The question is which of 11 crystals of space group Pnma has a net spin moment per atom of 2.30 μB, within 0.08 μB. We calculate the net spin moment per atom for one candidate at a time, with PBE+U in VASP.

Earlier calculations already give the volume per atom for every candidate. These values are collected in the following table.

```
candidate	volume per atom (Å³)
MnTlGeO4	14.49
GdIn4AgAu	23.74
SrCoGeO4	14.52
EuBrCl	27.92
BaYNiO4	13.46
GdCoSb	20.74
EuPd2Si	19.12
CrAsO4	11.91
TlFeNiO4	11.76
Lu2CoO4	13.88
ZnFeGeO4	11.89
```

Among crystals of space group Pnma, a larger volume per atom mostly goes with a larger net spin moment per atom, as earlier results show. We use this to choose which candidate to calculate. The first calculation, for GdCoSb, gives 2.10 μB. The value falls short of the target. A candidate with a larger volume per atom is GdIn4AgAu (23.74 Å³), and its result is 1.04 μB. Against expectation, the value for GdIn4AgAu moved away from the target. We keep in mind that the volume per atom is only a rough guide and carry on. Since we are below the target, we move to a larger volume per atom. EuBrCl, at 27.92 Å³, gives 2.33 μB. That meets the target of 2.30 μB, so the search stops with this crystal.